**Finding the pressure at which ZnSe (zinc blende) reaches the wanted band gap**

We look for the pressure at which ZnSe (zinc blende) has a band gap of 2.231 eV, within 0.005 eV. All runs use G0W0@PBE in ABINIT 10.8.3. Structures come from an earlier relaxation with PBEsol. Calculations can be run at 0, 0.5, 1 and 1.5 GPa and at no other settings.

At 0 GPa, the first run gives 2.123 eV. Since the first run, at an extreme setting, came out too low, settings on only one side are left. Next: 0.5 GPa, giving 2.155 eV.

The last two runs, joined by a straight line, point to about 1.69 GPa. The nearest setting available is 1.5 GPa, which gives 2.228 eV. The result meets the target of 2.231 eV within tolerance, and the search is complete.